The task is to find, among 14 crystals that contain oxygen, one with an elastic constant C11 of 97 GPa ± 8 GPa. Candidates are calculated one after another with PET-OMAD-S in UPET.

The volume per atom of each candidate is known from earlier calculations and is listed in the table below.

<table>
<tr><th>candidate</th><th>structure</th><th>volume per atom (Å³)</th></tr>
<tr><td>Sr2CaO3</td><td>P-3m1</td><td>15.7</td></tr>
<tr><td>WO3</td><td>ReO3 type</td><td>13.8</td></tr>
<tr><td>ZnGeO3</td><td>R-3</td><td>9.9</td></tr>
<tr><td>NaYO2</td><td>R-3m</td><td>13.7</td></tr>
<tr><td>ZnO</td><td>rock salt</td><td>9.7</td></tr>
<tr><td>Mg6WSeO12</td><td>R-3</td><td>10.5</td></tr>
<tr><td>Ba2CaMoO6</td><td>I4/m</td><td>14.5</td></tr>
<tr><td>CaHgO2</td><td>R-3m</td><td>17.0</td></tr>
<tr><td>YAgO2</td><td>P6_3/mmc</td><td>16.1</td></tr>
<tr><td>RuO2</td><td>rutile</td><td>10.3</td></tr>
<tr><td>ReMoO6</td><td>P6/mmm</td><td>14.7</td></tr>
<tr><td>Ba2ZnTeO6</td><td>Fm-3m</td><td>13.7</td></tr>
<tr><td>CaSnB2O6</td><td>R-3</td><td>11.0</td></tr>
<tr><td>Zn2GePbO6</td><td>R3</td><td>11.0</td></tr>
</table>

A guide for the search comes from earlier results for crystals that contain oxygen. Within this group, a larger volume per atom mostly goes with a lower elastic constant C11.

The first run is for Mg6WSeO12 and gives 246 GPa.

Because the last result exceeds the target, NaYO2 is taken next for its larger volume per atom of 13.7 Å³. Its result is 220 GPa.

The value is too high, so the search turns to a larger volume per atom: YAgO2, at 16.1 Å³, gives 179 GPa.

The result lies above the target, which points to a larger volume per atom. The next candidate is CaHgO2, with 17.0 Å³, and it gives 98 GPa.

This meets the target: CaHgO2 gives 98 GPa. In all, four runs were needed.